The transverse strain of FeB (Pnma) as a function of strain along [010] under uniaxial stress

Using MACE-MPA-0 in MACE 0.3.16, we search for the strain along [010] under uniaxial stress at which FeB (Pnma) has a transverse strain of 0.477 %, to within 0.090 %. Calculations are available only at -2.4, -1.2, +1.2 and +2.4 %.

We begin at +1.2 %, which gives -0.456 %. The value so far is too low. Since a crystal that is stretched in one direction usually shrinks across it, the next run used -1.2 %, which gave 0.463 %. The result meets the target of 0.477 % within the tolerance, ending the search after two runs.